Which of 10 crystals of space group Pm has a Young's modulus of 130.8 GPa, within 7.0 GPa? To find out, we calculate the Young's modulus of one candidate after another with SevenNet-0 in SevenNet. The following table lists the volume per atom of each candidate, taken from earlier calculations.

```
candidate	volume per atom (Å³)
CoPt2RuSi4	14.0
Ni2PdPtGe4	15.1
La3In4BiO12	14.4
ZnCd2CuO4	14.3
Al6Sb2AsP3	23.8
Ga6Sb2AsP3	23.8
Hf2Ta3CrSb2	19.0
TiSi2SnO8	9.8
Fe3NiB4	7.9
Ga3In3Sb3As2P	29.3
```

Among crystals of space group Pm, a larger volume per atom has mostly gone together with a lower Young's modulus in earlier results. The search uses this as a guide. Starting with Fe3NiB4, we obtain a Young's modulus of 224.1 GPa. To bring the value down, we go to a larger volume per atom. The candidate La3In4BiO12, at 14.4 Å³, gives 125.2 GPa. This is the crystal that was looked for, so the search ends here.